Locating a crystal with a chosen ionisation energy among films that contain gallium

Among 11 films that contain gallium, we seek one whose ionisation energy equals 6.273 eV within 0.060 eV. The ionisation energy is computed with PBE+D3 in CP2K 2026.2, for a single candidate per run. Structural relaxation was done beforehand, with PBEsol. Earlier calculations already give the band gap for every candidate. These values are collected in the following table.

| candidate | crystal structure | film | band gap (eV) |
|---|---|---|---|
| GaIn4As3P2(11-20) | R3m | 4.2 Å | 1.647 |
| Ga2O3(100) | C2/m | 6.0 Å | 2.243 |
| Al2GaN3(11-20) | P3m1 | 4.7 Å | 1.513 |
| AlGaInAs3(100) | Imm2 | 8.2 Å | 0.969 |
| AlGaBi2(11-20) | P3m1 | 4.5 Å | 1.150 |
| Al2Ga3P5(11-20) | R3m | 7.7 Å | 1.282 |
| GaInO3(0001) | R-3 | 18.8 Å | 1.740 |
| BaLiGaP2(100) | I-4m2 | 4.0 Å | 1.003 |
| LaGaO3(001) | Pnma | 5.5 Å | 2.466 |
| GaInSb2(11-20) | P3m1 | 8.9 Å | 0.947 |
| GaIn2As3(100) | Imm2 | 4.2 Å | 1.539 |

To guide the choice, we rely on a trend seen in earlier results for films that contain gallium: where the band gap is larger, the ionisation energy is mostly higher as well. The first candidate is Al2Ga3P5(11-20). Its ionisation energy comes out as 5.663 eV. The result is below the target. We therefore choose a candidate with a larger band gap, namely GaIn4As3P2(11-20) (1.647 eV), and obtain 5.240 eV. The result for GaIn4As3P2(11-20) moved away from the target, against the rule of thumb. So the band gap is not all that counts. We continue the search. Since we are below the target, we move to a larger band gap. Ga2O3(100), at 2.243 eV, gives 7.080 eV. The result is above the target. We therefore choose a candidate with a smaller band gap, namely GaInO3(0001) (1.740 eV), and obtain 6.275 eV. This crystal is therefore the one we were looking for, and the search ends after four runs.